Screening crystals of three elements by elastic constant C12

We look for an elastic constant C12 of 71 GPa, within 5 GPa, among 10 crystals of three elements. The candidates are calculated one after the other with PET-OMAD-S, run in UPET. Earlier calculations give the mean nearest-neighbour distance of each candidate. The table below lists these values.

| candidate | structure | mean nearest-neighbour distance (Å) |
|---|---|---|
| ReMoO6 | P4mm | 1.86 |
| Mg3Cu3Sb4 | P-43m | 2.66 |
| LaRu2P2 | I4/mmm | 2.50 |
| CaRu2As2 | I4/mmm | 2.58 |
| NiAsSe | P2_13 | 2.40 |
| Zr3CN | R3c | 2.26 |
| HfNbC | R3m | 2.20 |
| Sc3InC | Pm-3m | 2.44 |
| Al2BSb3 | P3m1 | 2.47 |
| Ti3V2N5 | R-3m | 2.07 |

In earlier results for crystals of three elements, crystals with a larger mean nearest-neighbour distance mostly show a lower elastic constant C12. The choice of candidate follows this trend.

We begin with Ti3V2N5. Its elastic constant C12 comes out as 158 GPa. Too high. To bring the value down, we move to a larger mean nearest-neighbour distance. The next candidate is NiAsSe with 2.40 Å, and it gives 68 GPa. This crystal meets the target of 71 GPa. The search took two runs.